We look for a crystal among 9 crystals that contain cadmium whose effective hole mass is 0.29 mₑ, to within 0.05 mₑ. Each candidate is calculated in turn, using mBJ in VASP. The geometries used here come from an earlier relaxation with PBEsol.

Earlier calculations provide one minimum direct gap per candidate. The table lists these values.

| candidate | minimum direct gap (eV) |
|---|---|
| CdCo2SnO6 (R3) | 3.031 |
| MgZn4CdO6 (P3m1) | 1.631 |
| Zn3CdO4 (P-43m) | 2.073 |
| TiCdH2O4 (Pm) | 3.568 |
| Cd3TeSeS (P3m1) | 1.195 |
| Cd4Te3Se (P-43m) | 1.714 |
| CdSiH2O4 (Pm) | 4.540 |
| Cd5Se2S3 (R3m) | 2.121 |
| MgCdSe2 (P3m1) | 2.651 |

Within crystals that contain cadmium, the minimum direct gaps and effective hole masses from earlier results mostly rise together. A larger minimum direct gap thus points to a larger effective hole mass. This guides which candidate is tried next. We start with Cd5Se2S3. The calculation gives 0.50 mₑ. This is too high. A crystal with a smaller minimum direct gap is next: Cd4Te3Se, with 1.714 eV. It gives 0.32 mₑ. This crystal fulfils the target of 0.29 mₑ. The search is complete.